This section records a search for the share of Li replaced by Na at which the lattice parameter a of LiH (rock salt) equals 4.2503 Å to within 0.0400 Å. All runs used PET-OMAD-S in UPET. Only the settings 0, 25, 50, 75 and 100 % are open to calculation here.

A first calculation at 50 % gives 4.4566 Å. This is above the target. To learn which way to go, I made a second run at 100 % and obtained 4.7956 Å. Drawing a straight line through the last two points puts the target at about 20 %. At 25 %, the closest available setting, the result is 4.2591 Å. The run at 25 % gives 4.2591 Å and meets the target of 4.2503 Å, after three runs.

The following table repeats each run described above, in the sequence in which it was made.

```
share replaced (%)   a (Å)
50                  4.4566
100                 4.7956
25                  4.2591
```